## Selecting among crystals that contain boron by effective electron mass

Among 9 crystals that contain boron, the search looks for one with an effective electron mass of 0.402 mₑ, within 0.010 mₑ. Each candidate is calculated separately with LDA in GPAW 26.7.0. These calculations start from structures relaxed with another method, r2SCAN. The table below collects the band gap of all candidates, as obtained in earlier calculations.

| candidate | structure | band gap (eV) |
|---|---|---|
| InBO3 | R-3c | 2.80 |
| LiMg4B3N6 | Im-3m | 1.29 |
| Ca2LiMg2B3N6 | Fmmm | 1.93 |
| InAg2BSe4 | I-4 | 0.33 |
| Ca3LiMgB3N6 | R-3m | 2.00 |
| AlBP2 | P3m1 | 0.46 |
| AlBN2 | Pca2_1 | 4.52 |
| ZrBN2Cl | I-4m2 | 2.50 |
| GaBP2 | R3m | 0.40 |

Earlier results for crystals that contain boron show that those with a larger band gap mostly have a larger effective electron mass. The search uses this to choose the next candidate.

The first candidate is InBO3, with an effective electron mass of 0.450 mₑ. Too high. The next candidate, Ca3LiMgB3N6, has a smaller band gap of 2.00 eV and gives 0.398 mₑ. This crystal meets the target of 0.402 mₑ, found after two runs.